Goal: among 8 crystals with the rock-salt structure that contain bromine, find one with a volume per atom of 35.9 Å³ (tolerance 0.7 Å³). Each candidate is calculated separately in the unnamed code at the r2SCAN level. Already available for all candidates is the mean atomic mass:

```
candidate  mean atomic mass (u)
KBr                        59.5
BaBr                      108.6
CsBr                      106.4
AgBr                       93.9
CdBr                       96.2
LiBr                       43.4
NaBr                       51.4
RbBr                       82.7
```

Guide for the choice: in earlier results for crystals with the rock-salt structure that contain bromine, mean atomic mass and volume per atom mostly rise together.

Run 1 is RbBr. Result: 41.5 Å³. Since the value is too high, a crystal with a lower mean atomic mass is chosen next. This is NaBr, with 51.4 u, and it gives 26.3 Å³. To bring the value up, KBr is chosen (mean atomic mass 59.5 u, higher). Result: 36.1 Å³. This crystal fits the target, and the search ends after three runs.